Using UPET 0.3.1 at the PET-OMat-S level, I search 14 crystals that contain hafnium for a longitudinal speed of sound of 7.842 km/s, with a tolerance of 0.100 km/s, calculating one candidate at a time. The following table lists the mean atomic mass of all candidates, which is known beforehand.

```
candidate           mean atomic mass (u)
Zr2HfMoN4 (C2/m)                    64.1
Hf2NCl (P-6m2)                     101.6
Hf2C (CdI2 type)                   123.0
ZrHfTi4N6 (P3m1)                    45.4
HfTi6C7 (R-3m)                      39.3
Hf4AlN3 (P6_3/mmc)                  97.9
ZrHfTi2N4 (P2/m)                    52.7
ZrHf2CrC4 (C2/m)                    68.5
Zr2HfTiN4 (P4/mmm)                  58.1
HfTiC (R3m)                         79.5
ZrHfN2 (P-3m1)                      74.4
HfTiPd6 (P4/mmm)                   108.1
Hf3C2N (Immm)                       95.6
Hf2NiPtSi4 (Pm)                     90.4
```

Earlier results for crystals that contain hafnium show that those with a higher mean atomic mass mostly have a lower longitudinal speed of sound. I use this trend to guide the choice of the next candidate. The first candidate is HfTiPd6, for which I obtain 4.984 km/s. The value lies below the target, so I select ZrHfTi2N4, with a lower mean atomic mass of 52.7 u. I find 7.367 km/s. The last two results, joined by a straight line, place the target at a mean atomic mass of roughly 41.7 u. I take HfTi6C7, whose mean atomic mass of 39.3 u is closest, and obtain 8.564 km/s. From a linear estimate based on the last two results, I expect the target near a mean atomic mass of 47.4 u. The nearest remaining candidate is ZrHfTi4N6, at 45.4 u, which yields 7.872 km/s. This crystal matches the target of 7.842 km/s within the tolerance, so it is the one I was looking for. The search took four runs.